Finding the share of Sn replaced by Ge at which MgSn3O4 (P2_1/m) reaches a chosen formation energy

Using SIESTA 5.4.2 with WC, several runs were made to find the share of Sn replaced by Ge at which MgSn3O4 (P2_1/m) has a formation energy of -1.5125 eV/atom, allowing a difference of 0.0060 eV/atom. Only a fixed set of settings is available for the runs, namely 0, 16.7, 50, 83.3 and 100 %.

The first run, at 50 %, gives -1.5467 eV/atom. So far the value is too low, and one run cannot tell which way to go. The second run, at 83.3 %, gives -1.5102 eV/atom. This is within the tolerance of the target, so the search ends here.